We're looking through 9 crystals that contain silicon for an electronic permittivity of 5.239, with a tolerance of 0.100. The electronic permittivity of each candidate is calculated with AM05 in VASP 6.6.1 as we go. Just so it's clear where the structures come from, they had been relaxed with r2SCAN beforehand, not with the method used for these values. The table below lists the band gap of each candidate, known from earlier calculations.

| candidate | band gap (eV) |
|---|---|
| SiN (Pnnm) | 1.56 |
| Si5SnN8 (Pm) | 3.06 |
| SiCN2 (Pmn2_1) | 1.52 |
| TiSiO4 (F-43m) | 4.05 |
| Lu2Si2O7 (C2/m) | 4.80 |
| TiSi2GeO8 (C2) | 4.42 |
| Si2Ge3SnN8 (Pm) | 2.32 |
| BeAl2SiN4 (I-42m) | 3.30 |
| La2CdSiO6 (R-3) | 3.74 |

We can lean on earlier results here. For crystals that contain silicon, a larger band gap mostly comes with a lower electronic permittivity.

Our first calculation is for TiSiO4, which comes to 2.599.

The result lies below the target. The next candidate therefore has a smaller band gap, namely SiCN2 at 1.52 eV, and gives 5.546.

If the change between the last two results were linear, the target would sit at a band gap of about 1.78 eV. Among those left, SiN is closest at 1.56 eV. It gives 5.272.

This is the crystal that meets 5.239, and we stop.